We are looking among 11 crystals that contain aluminium for one with an effective electron mass of 0.14 mₑ, to within 0.01 mₑ. Each candidate is calculated separately with WC in GPAW.

From earlier calculations we already know the minimum direct gap of every candidate. Here they are:

| candidate | structure | minimum direct gap (eV) |
|---|---|---|
| TaAlO4 | Cmmm | 1.8 |
| CaAl2S4 | spinel | 2.6 |
| AlB2N3 | Imm2 | 3.1 |
| Al2Ga2SbAs2P | Aem2 | 0.7 |
| Al3AsP2 | P3m1 | 2.3 |
| ScAlGa2N4 | P3m1 | 2.4 |
| Al2CdS4 | spinel | 2.5 |
| MgAl2S4 | spinel | 2.5 |
| Al4AsP3 | Amm2 | 1.3 |
| AlGaO3 | R3c | 3.8 |
| GaAlAs2 | R3m | 0.8 |

To pick candidates we lean on earlier results for crystals that contain aluminium: those with a larger minimum direct gap mostly have a larger effective electron mass.

The first candidate is MgAl2S4. Its effective electron mass comes out as 0.39 mₑ. To bring the value down we choose a smaller minimum direct gap: Al4AsP3 has 1.3 eV and gives 0.30 mₑ. The result is above the target. We move to a smaller minimum direct gap and pick Al2Ga2SbAs2P (0.7 eV), which gives 0.14 mₑ. That is close enough to 0.14 mₑ, and this crystal is the one we were after.